### Which of the crystals of three elements has the wanted effective hole mass

Which of 8 crystals of three elements has an effective hole mass of 1.259 mₑ, within 0.030 mₑ? The effective hole mass is calculated with r2SCAN in VASP 6.6.1, one candidate at a time. Structures had been relaxed with PBEsol before these calculations.

The table lists the band gap of each candidate, taken from earlier calculations.

```
candidate,band gap (eV)
Hf2GeO6 (P-3m1),2.7
CaSc2Ge2 (P4mm),0.4
YScN2 (P-4m2),2.2
MgZn5O6 (R3),1.7
Al5InP6 (Cm),1.9
ScNbO4 (P-4m2),2.2
YNbO4 (P2_1/c),2.6
Al3P2N (P3m1),0.5
```

In earlier results for crystals of three elements, band gap and effective hole mass mostly rise together. A candidate with a larger band gap is therefore expected to have a larger effective hole mass.

1. Starting with Al5InP6 gives 0.345 mₑ.
2. Too low. Next comes YNbO4, with a larger band gap of 2.6 eV. Result: 3.637 mₑ.
3. The result exceeds the target, so a crystal with a smaller band gap follows. YScN2, with 2.2 eV, gives 1.239 mₑ.

This is the crystal that was looked for, so the search ends.